Selection of a crystal of prescribed minimum direct gap from crystals of three elements

Sequential rSCAN calculations in GPAW are used to identify, among 11 crystals of three elements, a crystal with a minimum direct gap of 1.312 eV within 0.100 eV. Input structures were relaxed with LDA in a separate step. Prior values of mean atomic mass for every candidate are given in the table below.

| candidate | structure | mean atomic mass (u) |
|---|---|---|
| Cd3TeS2 | P3m1 | 88 |
| BaZrO3 | cubic perovskite | 55 |
| Si3SnO8 | R3m | 28 |
| Al2AsP | P3m1 | 40 |
| BaSnO3 | cubic perovskite | 61 |
| K2PtBr6 | Fm-3m | 84 |
| In2CdTe4 | I-4 | 122 |
| GaPO4 | P3_121 | 27 |
| Ga2CdTe4 | I-4 | 109 |
| Cs5SeCl3 | P-62m | 94 |
| GaInN2 | P3m1 | 53 |

For crystals of three elements, a smaller minimum direct gap is mostly found together with a higher mean atomic mass, according to earlier results. Candidates are chosen accordingly. Starting with BaZrO3, the minimum direct gap is 3.976 eV. The next candidate, Ga2CdTe4, has a higher mean atomic mass of 109 u, chosen because the last result was too high. Its result is 1.722 eV. A straight line through the last two results places the target at a mean atomic mass of about 119 u. The closest remaining candidate is In2CdTe4 (122 u), which gives 1.300 eV. The target of 1.312 eV is met by In2CdTe4, with 1.300 eV, after three runs in total.